We want the mean nearest-neighbour distance of GaAs (zinc blende) to come to 2.4432 Å, within 0.0030 Å, by changing the biaxial strain in the (110) plane. Calculations with PBEsol in Quantum ESPRESSO show when it does. The choice is limited to -1, 0, +1 and +2 %, the only settings at which runs can be made.

We start at 0 % and get 2.4511 Å. The value is too high. Since stretching a crystal usually moves its atoms apart, the next setting to try is -1 %, which gives 2.4341 Å. The target 2.4432 Å falls between the results of the neighbouring settings -1 % and 0 %. Both are outside the tolerance, so no setting succeeds. The nearest is 0 % with 2.4511 Å, and a line through both results crosses the target at roughly -0.5 %.